### Selecting from crystals that contain gallium by density of states near the Fermi level

Candidates from 9 crystals that contain gallium are calculated one by one with PBE+D3 in GPAW 26.7.0 until one has a density of states near the Fermi level of 0.35 states/eV per atom within 0.01 states/eV per atom. Before the calculations, each structure was relaxed with PBE+D3(BJ).

The mean atomic mass of each candidate is already known:

| candidate | structure | mean atomic mass (u) |
|---|---|---|
| GaAuSeS | P-6m2 | 94.43 |
| NaGaSeS | P-6m2 | 50.94 |
| Zn2Ga2Te5 | P-3m1 | 100.91 |
| GaTlTe2 | P-6m2 | 132.33 |
| GaAgSeS | P-6m2 | 72.16 |
| Ga2Te3 | R-3m | 104.45 |
| Ga2TeSe | Cm | 86.50 |
| GaHgTe2 | P-6m2 | 131.38 |
| Zn2Ga2Se5 | P-3m1 | 73.90 |

The choice uses the trend found earlier for crystals that contain gallium: a higher mean atomic mass mostly comes with a lower density of states near the Fermi level. Ga2Te3 comes first and gives 0.32 states/eV per atom. A lower mean atomic mass should raise the result, so GaAuSeS (94.43 u) is calculated next, giving 0.35 states/eV per atom. This crystal matches the target of 0.35 states/eV per atom within tolerance and is the one sought, found after two runs.